Tuning the mean nearest-neighbour distance of BaSrTi2O6 (Fm-3m) through the strain along [111] under uniaxial stress

To see where the mean nearest-neighbour distance of BaSrTi2O6 (Fm-3m) comes to 2.1248 Å within 0.0010 Å, I varied the strain along [111] under uniaxial stress and calculated each case with PBEsol in VASP 6.6.1. The settings available to me are -4.5, -3, -1.5 and 0 %, and nothing in between.

I started at 0 % and got 2.1345 Å. The last result was too high, and since stretching a crystal usually moves its atoms apart, −3 % was the sensible next setting. That run gave 2.1167 Å.

The last two runs, joined by a straight line, point to about −1.6 %. I went with −1.5 %, the closest I could do, which gave 2.1254 Å. That falls within the tolerance, so I did not need further runs. It took three runs in all.